We seek the biaxial strain in the (001) plane at which LaC2 (I4/mmm) attains a basal-plane Drude plasma energy of 4.97 eV, within 0.02 eV, using r2SCAN calculations in the unnamed code. Calculations are, however, available only at -1.2, 0, +1.2 and +2.4 %, so the answer must be drawn from these settings alone.

The first run, at -1.2 %, gives 5.38 eV. At the extreme setting tried first, the value came out too high. This leaves only the settings on one side of it, and of these 0 % is the next to be tried, yielding 5.24 eV.

A straight line through the last two runs reaches the target at about +2.3 %. The nearest available setting is +2.4 %, which gives 4.98 eV. This agrees with the target of 4.97 eV to within the tolerance, and the search ends after three runs.